In this protocol the strain along [0001] under uniaxial stress is varied until the mean nearest-neighbour distance of SiGeSn2 (R3m), calculated with PET-OMAD-S in UPET 0.3.1, matches 2.5631 Å within 0.0006 Å. Within the present set of calculations, the setting can take only the values -3, -2, -1 and 0 %, and values in between are not accessible.

The first run, at 0 %, gives 2.5760 Å. As the current result is too high and stretching a crystal usually moves its atoms apart, the search continues on the side this indicates, with -1 %. That run gives 2.5717 Å. Drawing a straight line through the two most recent results, we estimate that the target is reached near -3.0 %. We therefore run at -3 %, the closest available setting, and obtain 2.5631 Å. The result therefore agrees with the target of 2.5631 Å within the tolerance, and no further runs are needed.